Target volume per atom for TiSi3Sn2O12 (P2): search over the biaxial strain in the (100) plane

We search for the biaxial strain in the (100) plane that brings the volume per atom of TiSi3Sn2O12 (P2) to 15.259 Å³ ± 0.050 Å³. All runs use PBEsol in the unnamed plane-wave code. The choice of setting is limited to -1, 0, +1 and +2 %.

A first calculation at 0 % yields 15.102 Å³.

So far the value is too low. We know that stretching a crystal usually gives it more volume. The search therefore moves to +1 % and obtains 15.352 Å³. No available setting meets the target. The results for the neighbouring settings 0 % and +1 % bracket 15.259 Å³, but both lie outside the tolerance. +1 % comes closest, at 15.352 Å³. Between the two, a straight line gives about +0.6 %.